The shear strain between [11-20] and [1-100] is sought at which the band gap of RbYO2 (R-3m) reaches 3.51 eV, within 0.01 eV. This is answered by calculations with PBEsol in GPAW 26.7.0. Only the settings 0, +1.12, +2.25 and +3.38 % are available for runs.

The starting point is 0 %. There, 3.59 eV is found. Too high a value was returned by the first run. That run had been made at an extreme setting. For this reason the remaining candidates all lie on one side, and +2.25 % is taken next. The result is 3.51 eV. This lies within the tolerance of the target. The search is finished after two runs.